Locating the pressure at which RbK2BiCl6 (Fm-3m) reaches a set effective electron mass

Target: an effective electron mass of 0.550 mₑ for RbK2BiCl6 (Fm-3m), give or take 0.006 mₑ. The setting to find is the pressure. Calculations are done with LDA in VASP. Before these calculations, the structures had been relaxed with PBEsol. The available settings are 0, 1.5, 3 and 4.5 GPa. There are no runs at any other setting.

The first run is at 0 GPa and gives 0.611 mₑ. We started at one end of the settings and landed too high. So the search continues on the only side left, with 3 GPa, giving 0.534 mₑ. Since the target lies between the values at 0 GPa and 3 GPa, we pick 1.5 GPa from that range. Result: 0.563 mₑ. The results for 1.5 GPa and 3 GPa, two neighbouring settings, lie on either side of 0.550 mₑ. Neither is within the tolerance. Closest is 1.5 GPa, at 0.563 mₑ. Joining the two results with a straight line, the target is reached at about 2.2 GPa.